Controlling the mean nearest-neighbour distance of NaCNO (R3m) with the share of Na replaced by Li

The task is to find the share of Na replaced by Li that gives NaCNO (R3m) a mean nearest-neighbour distance of 1.46 Å within 0.01 Å. Each run is a PBE calculation in Quantum ESPRESSO. The set of possible settings is fixed: 0, 33.3, 66.7 and 100 %.

At 100 %, the first calculation gives 1.44 Å. The opening run was at the limit of the settings and gave too low a value. All other settings are therefore on the same side, and 66.7 % came next. It returned 1.46 Å. This is close enough to 1.46 Å, and the search ends after two runs.